Which of 14 crystals that contain oxygen has a density of 4.6 g/cm³, within 0.1 g/cm³? The density is calculated with MACE-MPA-0 in MACE 0.3.16, one candidate at a time. Already available for all candidates is the mean atomic mass:

```
candidate          structure  mean atomic mass (u)
TaNb2SbO10                Pm                  46.3
TiO2                  Cmc2_1                  26.6
TiNb3O8                 Immm                  37.9
SiPb3O8                 Cmmm                  64.8
VInO4                   Cmmm                  38.3
YGaO3                    R32                  41.3
CaZn3O4                   Pm                  37.5
BiFeO3                   R3m                  62.6
LaNbO4                I4_1/a                  49.3
CaCd3C4O12               P-1                  30.9
HfSiGe2O8               C2/m                  40.0
La4Ti3O12                R-3                  46.9
RbAsO3      cubic perovskite                  41.7
LaY5Nb2O14              C2/m                  45.1
```

Guide for crystals that contain oxygen, from earlier results: a higher mean atomic mass mostly comes with a higher density. Calculated first, VInO4 has a density of 5.4 g/cm³. That is too high, so a crystal with a lower mean atomic mass is next: CaCd3C4O12, at 30.9 u. It gives 4.1 g/cm³. On a straight line through the last two points, the target lies near a mean atomic mass of 33.7 u. CaZn3O4 (37.5 u) is nearest and yields 4.6 g/cm³. This is the crystal the search was for, and no further candidate is checked.